# Screening crystals of space group Pm by transverse speed of sound

Among 15 crystals of space group Pm, I look for one with a transverse speed of sound of 4.1 km/s, allowing 0.1 km/s either way. Each candidate is calculated separately with PET-MAD-S 1.6 in UPET. The table below gives the mean atomic mass of each candidate, which is known in advance.

```
candidate      mean atomic mass (u)
Cu3AgSb4S8                       65
ZnHg3TeSe2S                     123
AlGa5As3P3                       58
Zn8Te3Se3S2                      75
Bi2Sb2Te5Se                     138
K6Au2Si3Ge5                      67
TiVW2C2                          82
GaIn2Sb2As                      103
Ti3TaSi4                         55
ZrHfTi2Si2Ge2                    71
MgZnCd2TeS3                      67
PdPt3Si2Ge2                     112
Hf2Te3Se                        136
ZrTi3Si3Ge                       49
Ga2In2Sb3As                     101
```

I choose the next candidate using a trend from earlier results: in crystals of space group Pm, a higher mean atomic mass mostly comes with a lower transverse speed of sound. I begin the search with Hf2Te3Se and obtain a transverse speed of sound of 1.4 km/s. To bring the value up, I go to a crystal with a lower mean atomic mass: ZrTi3Si3Ge (49 u). It gives 4.0 km/s. That matches the target of 4.1 km/s, and I stop after two runs.